We sought the strain along [0001] under uniaxial stress at which the minimum direct gap of AlInAs2 (P3m1) reaches 1.07 eV, within 0.02 eV, using HSE06@PBE calculations in GPAW 26.7.0. All calculations were performed on structures relaxed beforehand with PBEsol. Within this study, runs can be made at 0, +1.2, +2.4 and +3.6 % and at no other setting.

Our initial setting of 0 % gives 1.19 eV. +1.2 % was tried next, because the first run, made at the end of the range of settings, gave a value that was too high and left candidates on one side only. It gave 1.06 eV. Since this result is within the tolerance, no further runs were needed. In total, the search took two runs. The interpolated setting for exactly 1.07 eV is about +1.11 %.